**Identification of a crystal with a given density among crystals of four elements**

The aim was to identify, among 13 crystals of four elements, a crystal whose density equals 5.1 g/cm³ to within 0.2 g/cm³. Calculations at the r2SCAN-L level were run with VASP for one candidate at a time.

The mean atomic mass, already known for each candidate, is listed in the following table.

```
candidate     structure  mean atomic mass (u)
Mg2GeSnO6          C2/m                 33.59
MgGeAsP      I2_12_12_1                 50.71
AlAu2BSe4           I-4                 93.45
Ba2WMoO6          Fm-3m                 65.04
Cu3AsSeS3           R3m                 55.09
In2Ag2TeSe3          C2                101.24
AlGa2InAs4        P-42m                 72.62
Ni2Pd2SiGe         P4mm                 71.82
TiTaCN             Pmm2                 63.71
Zr2SiGeO8         I-4m2                 34.26
LiAlC2O6            R-3                 15.39
TaWSi2C4           P3m1                 58.63
CsAlC2O6            R-3                 27.99
```

The selection is guided by earlier results for crystals of four elements, in which a higher mean atomic mass mostly went with a higher density.

A first calculation for TiTaCN gave 9.8 g/cm³.

The value exceeds the target. Accordingly, LiAlC2O6, whose mean atomic mass is lower at 15.39 u, was calculated next and yielded 3.0 g/cm³.

A linear estimate from the last two results placed the target at a mean atomic mass of about 30.31 u. The nearest candidate left was CsAlC2O6 (27.99 u), which gave 3.6 g/cm³.

Drawing a straight line through the previous two results pointed to a mean atomic mass of about 59.49 u. Among those left, TaWSi2C4 (58.63 u) was closest. Its result was 8.2 g/cm³.

A linear estimate from the last two results indicated a mean atomic mass of about 37.98 u. The nearest remaining candidate, Zr2SiGeO8 (34.26 u), yielded 5.0 g/cm³.

This crystal meets the tolerance and is recorded as the result of the search, which required five runs.